## Finding the pressure that gives Sc2Al2InN5 (Immm) a chosen change in volume per atom

Goal: a change in volume per atom of -2.0 % for Sc2Al2InN5 (Immm), within 0.1 %, by choosing the pressure. Method: PBEsol, run in VASP 6.6.1. Only the settings 1.5, 3, 4.5 and 6 GPa are open to us.

At 6 GPa, the first run yields -2.6 %.

The first run used an extreme setting. Its value is too low. Only settings on one side remain. The next run uses 4.5 GPa. It gives -2.0 %. This meets the target within the tolerance. The search took two runs.